### Dependence of the mean nearest-neighbour distance of Ga3In2As5 (C2) on thickness of a film with (100) faces

For Ga3In2As5 (C2), the aim is a mean nearest-neighbour distance of 2.5440 Å within 0.0030 Å, reached by varying the thickness of a film with (100) faces. The runs use PBEsol in GPAW. Runs can be carried out at 4.6, 9.2, 13.8 and 18.5 Å, and at no other setting.

The opening run is made at 18.5 Å and gives 2.5132 Å. The value from the first run, made at the end of the available range, is too low. The search accordingly moves to the settings that remain on one side, beginning with 9.2 Å, which gives 2.5444 Å. The target of 2.5440 Å is thereby met within the tolerance, and the search ends after two runs.